Calculations with MS-B86bl in VASP 6.6.1, done one candidate at a time, were used to find which of 13 crystals that contain aluminium has a mean nearest-neighbour distance of 1.8929 Å, within 0.0300 Å. The mean atomic mass of each candidate is already known:

\begin{tabular}{lrr}
\hline
candidate & structure & mean atomic mass (u) \\
\hline
ZrHfAl4 & F-43m & 62.9 \\
InAlN2 & Pmn2\_1 & 42.5 \\
AlBN2 & Pmn2\_1 & 16.5 \\
AlFe3 & Fm-3m & 48.6 \\
AlInSe2 & Pmmn & 74.9 \\
LiAlTe2 & I-42d & 72.3 \\
TaAlCoPt & P4mm & 115.5 \\
TaAlCoIr & P4mm & 114.8 \\
Al4W5 & P-3m1 & 114.1 \\
TiAlNiCu & F-43m & 49.3 \\
Al3Cu4 & I4/mmm & 47.9 \\
AlCoNiIr & Pmmm & 84.2 \\
Al2Ir & P-62m & 82.1 \\
\hline
\end{tabular}

Earlier results for crystals that contain aluminium show that those with a higher mean atomic mass mostly have a larger mean nearest-neighbour distance. That guides the choice here.

I started with ZrHfAl4. Result: 2.8004 Å. That is above target. Next is AlBN2, with a lower mean atomic mass of 16.5 u. Result: 1.6444 Å. The result is too low. InAlN2, whose mean atomic mass is 42.5 u and so higher, gives 1.9568 Å. Nothing found. Going by the data collected and the rule the search follows, the window for mean atomic mass is 16.5 u to 42.5 u, and no remaining candidate sits inside it. The nearest value came from InAlN2: 1.9568 Å.